**Finding among crystals that contain oxygen a crystal with a target density**

Out of 12 crystals that contain oxygen, the aim was to find one with a density of 7.7 g/cm³, allowing 0.2 g/cm³. Candidates were calculated one after another with rev-vdW-DF2 in VASP.

The table below listed the candidates with their mean atomic mass, which was known before the search began.

| candidate | structure | mean atomic mass (u) |
|---|---|---|
| AlCoAs2O6 | Pmm2 | 33 |
| Cr2SeCl2O | Pmm2 | 45 |
| Cd3Sn5O8 | P4mm | 66 |
| WMoO6 | Amm2 | 47 |
| ScNbPb2O6 | Pmm2 | 65 |
| HfTiO4 | I4_1md | 48 |
| Cd2CuSn3O6 | P4mm | 62 |
| CO2 | P4_2/mnm | 15 |
| CrAlCl2O2 | Pmm2 | 30 |
| ZnCu2O3 | P4/nmm | 40 |
| TiBiO3 | P4mm | 61 |
| ZnGa2GeO6 | P-6m2 | 37 |

Earlier data on crystals that contain oxygen showed a higher mean atomic mass mostly paired with a higher density. The next candidate was chosen with this in mind.

For the first candidate, HfTiO4, the calculation gave 7.0 g/cm³.

Since the value was below the target, the search moved to a higher mean atomic mass with TiBiO3, at 61 u, which gave 7.8 g/cm³.

With 7.8 g/cm³, TiBiO3 met the target of 7.7 g/cm³, after two runs.